We calculate the band gap of 11 crystals that contain gallium one by one with PBE in VASP 6.6.1 until one reaches 1.099 eV within 0.060 eV.

Previous calculations already determine the formation energy for every candidate, which the table summarises.

| candidate | structure | formation energy (eV/atom) |
|---|---|---|
| GaIn2Sb2As | Cm | −0.17 |
| Ga2InAs3 | Cm | −0.28 |
| AlGa2Sb3 | Imm2 | −0.16 |
| GaInCdO4 | Imma | −1.53 |
| Sc2GaFe3 | P6_3/mmc | −0.36 |
| GaGeBiSe4 | I-4m2 | −0.20 |
| GaInO3 | R3 | −1.65 |
| Ga3BP4 | P-43m | −0.28 |
| Al2Ga2SiGeO10 | P1 | −2.35 |
| ScGaN2 | Pmmn | −0.92 |
| Al5GaAs6 | Cm | −0.46 |

Among crystals that contain gallium, a higher formation energy mostly goes with a smaller band gap, according to earlier results. The search uses this to pick the next candidate.

We begin with Ga2InAs3, which gives 0.000 eV. We continue with ScGaN2, whose formation energy is lower at −0.92 eV/atom, because the last result is too low. This yields 1.492 eV. To bring the result down, we take a crystal with a higher formation energy, namely Al5GaAs6 at −0.46 eV/atom. Its result is 1.103 eV. With this value within the tolerance, the search has found its crystal after three runs.